The task was to determine the biaxial strain in the (001) plane that brings the mean nearest-neighbour distance of Li4ZrTiSi2O10 (P4mm) to 1.7789 Å within 0.0006 Å. I used PET-OMat-S in UPET for this. As it stands, we can compute results at -2.4, -1.2, 0, +1.2 and +2.4 % and at no other settings.

A first run at 0 % gave a value of 1.7831 Å.

With the result too high, I relied on the fact that stretching a crystal usually moves its atoms apart. That points towards -2.4 %, which gave 1.7778 Å.

The target therefore lies between the results at -2.4 % and 0 %, so the next run was at -1.2 %, between the two. It gave 1.7808 Å.

The target of 1.7789 Å falls between the results for the neighbouring settings -2.4 % and -1.2 %. Since neither result is within the tolerance, no setting qualifies. The best available is -2.4 %, with 1.7778 Å, and a linear estimate between the two results gives about -2.0 %.